Finding a crystal with a given maximum zone-centre phonon frequency without LO shift among crystals of two elements

We had 13 crystals of two elements and wanted one with a maximum zone-centre phonon frequency without LO shift of 284.8 cm⁻¹, give or take 20.0 cm⁻¹. Each candidate took its own MACE-MPA-0 calculation in MACE, one after the other.

What we knew going in was the mean atomic mass of each candidate, shown below.

```json
[
  {"candidate": "SiC", "structure": "wurtzite", "mean atomic mass (u)": 20},
  {"candidate": "Ti4O", "structure": "Pm-3m", "mean atomic mass (u)": 41},
  {"candidate": "PbS", "structure": "rock salt", "mean atomic mass (u)": 120},
  {"candidate": "Fe3As", "structure": "Pm-3n", "mean atomic mass (u)": 61},
  {"candidate": "W2C", "structure": "CdI2 type", "mean atomic mass (u)": 127},
  {"candidate": "Ba3C", "structure": "P6_3/mcm", "mean atomic mass (u)": 106},
  {"candidate": "GeO2", "structure": "I4_1/amd", "mean atomic mass (u)": 35},
  {"candidate": "Rh3Mo2", "structure": "P-3m1", "mean atomic mass (u)": 100},
  {"candidate": "HfRu", "structure": "CsCl type", "mean atomic mass (u)": 140},
  {"candidate": "TaMo", "structure": "CsCl type", "mean atomic mass (u)": 138},
  {"candidate": "TaCu", "structure": "R-3m", "mean atomic mass (u)": 122},
  {"candidate": "NbMo2", "structure": "CdI2 type", "mean atomic mass (u)": 95},
  {"candidate": "V7Fe", "structure": "I4/mmm", "mean atomic mass (u)": 52}
]
```

The choice was guided by earlier results for crystals of two elements, where those with a higher mean atomic mass mostly had a lower maximum zone-centre phonon frequency without LO shift.

1. The search began with TaMo, at 192.4 cm⁻¹.
2. That was too low, so the next crystal had a lower mean atomic mass. It was TaCu, with 122 u, and it gave 169.9 cm⁻¹.
3. For TaCu the value went the wrong way, which showed that mean atomic mass did not tell the whole story. The search continued. Since the result was below the target, we moved to a lower mean atomic mass and took Rh3Mo2 (100 u), which gave 227.0 cm⁻¹.
4. To bring the value up, the next pick had a lower mean atomic mass. It was NbMo2, whose mean atomic mass was 95 u, and the result was 231.3 cm⁻¹.
5. The value was too low. Next came Fe3As, a crystal with a lower mean atomic mass (61 u), and it gave 297.7 cm⁻¹.

That result met the target, and we were done after five runs.